Among 10 crystals of four elements, one with an effective electron mass of 0.649 mₑ, within 0.020 mₑ, was sought by calculating candidates in sequence with VASP and TASK. I took the structures from an earlier relaxation with PBEsol. Earlier calculations provide the following values of the band gap for the candidates.

```
candidate           band gap (eV)
Tl2HgSiTe4 (I-42m)          0.978
GaInCdTe4 (I-4)             1.861
K3NaH4S4 (P1)               5.625
Ca2MgHg3O6 (C2/m)           3.337
Cd5Te2Se2S (R3m)            1.394
GaAgHg2Te4 (I-4)            0.381
GaCuHg2Te4 (I-4)            0.368
Al3In2As4P (Imm2)           2.280
MnGaInTe4 (I-4)             1.129
KNa3H4S4 (P1)               5.570
```

In earlier results for crystals of four elements, those with a larger band gap mostly had a larger effective electron mass. I relied on this when choosing the next candidate.

I began with GaAgHg2Te4, which gave 0.036 mₑ.

To bring the value up, I chose KNa3H4S4, whose band gap is larger at 5.570 eV. Its result was 0.647 mₑ.

Its value matches the target of 0.649 mₑ within the tolerance, so this is the crystal I was looking for.